Using PBEsol in GPAW, we went through 14 films with (001) faces that contain bromine one candidate at a time, looking for one with an electron affinity of 1.370 eV, within 0.100 eV. The mean nearest-neighbour distance of each candidate is known from earlier calculations and is listed below.

| candidate | crystal structure | film | mean nearest-neighbour distance (Å) |
|---|---|---|---|
| Rb2CuBr2Cl2(001) | Cmce | 3.6 Å | 2.56 |
| LiBr(001) | rock salt | 13.8 Å | 2.66 |
| RbBr(001) | – | 10 Å, Rb at the surface | 3.40 |
| BaBr2(001) | Pnma | 9.9 Å | 3.18 |
| NaBr(001) | rock salt | 11.8 Å | 2.93 |
| Ba2BrCl3(001) | – | 9 Å, Br at the surface | 3.04 |
| NbSeBr(001) | F-43m | 10.3 Å | 2.57 |
| RbAg2Br3(001) | – | 10 Å, Ag at the surface | 2.92 |
| CaBr2(001) | Pnnm | 10.8 Å | 2.80 |
| CsBr(001) | rock salt | 14.4 Å | 3.56 |
| RbK2Br3(001) | – | 10 Å, K at the surface | 3.32 |
| SiGe2Br(001) | – | 10 Å, H-capped, Br at the surface | 2.34 |
| KBrO4(001) | I4_1/a | 6.5 Å | 1.84 |
| CsSrBr3(001) | Pnma | 16.2 Å | 3.08 |

Among films with (001) faces that contain bromine, a larger mean nearest-neighbour distance has mostly gone together with a smaller electron affinity in earlier results. This trend guides which candidate we try next.

Calculating NbSeBr(001) first, we find an electron affinity of 4.414 eV.

The value lies above the target, so we move to CsBr(001), whose larger mean nearest-neighbour distance of 3.56 Å should help. It gives 1.403 eV.

This is within the tolerance of the target value, so this crystal is the one we were looking for, found after two runs.